At what pressure is the lattice parameter b of ZrTi2VSi4 (Pmmm) equal to 4.0578 Å, within 0.0100 Å? We answer with PBEsol runs in SIESTA 5.4.2. The available settings are limited to 0, 5, 10 and 20 GPa.

We begin at 0 GPa and obtain 4.3031 Å. With the value too high and given that pressure usually shortens the lattice parameters, the search moves to 10 GPa. Result: 4.1627 Å. A linear estimate gives about 17.5 GPa. The nearest setting that can be run is 20 GPa. It gives 4.0524 Å. This is within the tolerance, and the search stops here, after three runs.